Calculations with PET-OMat-S in UPET are run on one candidate at a time to find which of 16 crystals that contain cadmium has an elastic constant C13 of 61.54 GPa, within 3.00 GPa. Earlier calculations give the following mean nearest-neighbour distance for each candidate.

| candidate | structure | mean nearest-neighbour distance (Å) |
|---|---|---|
| CdSn2Cl6 | P-31m | 2.74 |
| Cd2PCl | P3m1 | 2.57 |
| InCd2CuS4 | I-42m | 2.42 |
| Mg2ZnCdO4 | P3m1 | 2.02 |
| CdCuO2 | P4/mmm | 2.27 |
| BeCdSi2P4 | I-4 | 2.28 |
| CdSiAs2 | R3m | 2.44 |
| MgCdHgS3 | P3m1 | 2.52 |
| Ca2MgCdO4 | P3m1 | 2.18 |
| Mn3CdTe4 | P-3m1 | 2.89 |
| CdCuS2 | P3m1 | 2.36 |
| SrCdP | P-6m2 | 2.88 |
| K4CdAs2 | R-3m | 3.03 |
| CdCu2PbTe4 | I-42m | 2.68 |
| Cs5Cd2As3 | I4/mmm | 3.42 |
| Al7Cd | P4/mmm | 2.85 |

Earlier results suggest that, within crystals that contain cadmium, the elastic constant C13 is mostly lower where the mean nearest-neighbour distance is larger. This informs the next choice.

Candidate one is CdSiAs2: 31.52 GPa.

Too low, so the search moves to a smaller mean nearest-neighbour distance and takes Mg2ZnCdO4, with 2.02 Å. The result is 83.83 GPa.

A linear estimate from the last two results places the target near a mean nearest-neighbour distance of 2.20 Å. The closest remaining candidate is Ca2MgCdO4, at 2.18 Å, which gives 61.48 GPa.

Close enough to 61.54 GPa, so this crystal is the one looked for.